This entry determines the biaxial strain in the (001) plane at which VNiPt (Pmmm) attains a strain normal to the plane of 2.05 %, within a tolerance of 0.30 %. The calculations use MACE-MPA-0 and were run in MACE. The available settings are restricted to -3, -1.5, +1.5 and +3 %, and no intermediate values can be computed.

A first calculation at +3 % yields −1.91 %. At this stage the result is too low. It is known that a crystal that is stretched in a plane usually gets thinner across it, and the search therefore moves to +1.5 %, where the value is −1.02 %. A linear estimate from the last two results places the target near −3.7 %. The run is therefore made at −3 %, the closest setting available, and yields 2.79 %. Drawing a straight line through the two most recent results, one expects the target at roughly −2.1 %. At −1.5 %, the nearest setting to this, the value is 1.22 %. For the neighbouring settings −3 % and −1.5 %, the results lie on either side of the target of 2.05 %. Neither is close enough to it. A linear estimate puts the target at about −2.3 %, and the closest of the available settings is −3 %, which gives 2.79 %.